The band gap of crystals that contain carbon and the search for a match

Among 11 crystals that contain carbon, we look for one with a band gap of 1.15 eV, within 0.06 eV. The band gap is calculated for one candidate at a time with LDA in Elk. These calculations start from structures that had already been relaxed, using PBE+D3(BJ) rather than the method applied here.

To guide the choice, the table below gives the mean atomic mass of each candidate, which is known in advance.

```
candidate         mean atomic mass (u)
SnC (P6_3/mmc)                      65
Li2Be2SeC (P4mm)                    20
SiC (P6_3/mmc)                      20
Ge2CO2 (I-4m2)                      38
Ba3C (P6_3/mcm)                    106
GeC (R-3m)                          42
GeC (P6_3/mmc)                      42
LiHgB2C2 (P-3m1)                    42
Be3CS (P3m1)                        14
SiCO4 (Cmmm)                        17
Li2Be2TeC (P4mm)                    29
```

In earlier results for crystals that contain carbon, the mean atomic mass and the band gap have mostly moved in opposite directions, so that a higher mean atomic mass meant a smaller band gap. The search follows this trend.

First in line is Be3CS, with a result of 1.47 eV. To bring the value down toward the target, we take Li2Be2TeC, with a higher mean atomic mass of 29 u. Its result is 0.00 eV. A straight line through the last two results puts the target at a mean atomic mass of about 17 u. Of the candidates left, SiCO4 comes nearest (17 u), and it gives 1.84 eV. The result is above the target. Turning to a crystal with a higher mean atomic mass, we pick Li2Be2SeC (20 u) and get 1.11 eV. This is close enough to the target of 1.15 eV, so this crystal is the one the search was looking for, found after four runs.